## Finding a crystal with a set bulk modulus among crystals that contain nitrogen

The search covers 9 crystals that contain nitrogen, looking for a bulk modulus of 167 GPa within 7 GPa. I calculated the bulk modulus for one candidate at a time, with MACE-MPA-0 in MACE 0.3.16. From earlier calculations, the formation energy of each candidate is already known:

```
candidate	formation energy (eV/atom)
Ga6As3P2N (P3m1)	-0.26
AlGaInN3 (Cc)	-0.63
Zr2HfCN2 (P-3m1)	-1.53
Hf3CrN4 (Pm-3m)	-1.46
GaIn5AsN5 (Cm)	0.03
Sc3InN4 (C2/m)	-1.40
ZrCrCN (Cm)	-0.68
Mg2Co2N (P4/mmm)	0.01
In3AgSe2N2 (P-4m2)	-0.10
```

A helpful pattern from earlier work on crystals that contain nitrogen is that those with a higher formation energy mostly have a lower bulk modulus. We can use that to decide which candidate to try.

I started with Zr2HfCN2, which gives 260 GPa. Too high, so the next choice is a crystal whose formation energy is higher. That is ZrCrCN, at -0.68 eV/atom, and it comes out at 206 GPa. Drawing a straight line through the last two points, the target should lie near a formation energy of -0.07 eV/atom. The closest remaining candidate is In3AgSe2N2 at -0.10 eV/atom, which gives 72 GPa. A straight line through the last two results puts the target at a formation energy of about -0.51 eV/atom. Of the crystals left, AlGaInN3 comes nearest (-0.63 eV/atom), and it gives 162 GPa. This is close enough to the target of 167 GPa, so the search ends here, after four runs.